Our task is to find, among 11 crystals that contain boron, a crystal whose effective hole mass equals 0.371 mₑ within 0.060 mₑ. Calculations with PBEsol in SIESTA are carried out for one candidate at a time. Before these calculations, the structures were relaxed with a different method, r2SCAN.

Earlier work has established the band gap of all candidates. The values are as follows.

```
candidate  structure  band gap (eV)
AlGa3B2N6         Cm          2.883
AlB5O           C2/m          0.673
Sc2In2BN5        R3m          0.820
B5Sb3As2        Imm2          0.695
NaCdBO3         C2/c          2.028
GaB3P4            Cm          0.377
NaZnBO3         C2/c          3.068
B3AsO6            C2          4.484
Al2BN3        P6_3mc          4.301
Al3BN4            Cm          3.511
B3AsP2         I-4m2          1.030
```

Among crystals that contain boron, a larger band gap has mostly gone together with a larger effective hole mass in earlier results. We use this tendency to choose among the candidates.

The first candidate is B3AsO6. Its effective hole mass comes out as 3.175 mₑ. The value lies above the target, which points to a crystal with a smaller band gap. For GaB3P4, with 0.377 eV, the result is 0.277 mₑ. From a linear estimate based on the last two results, the target should lie at a band gap of about 0.510 eV. The nearest candidate left is AlB5O (0.673 eV), which gives 0.378 mₑ. This meets the requirement, and the search is complete after three runs.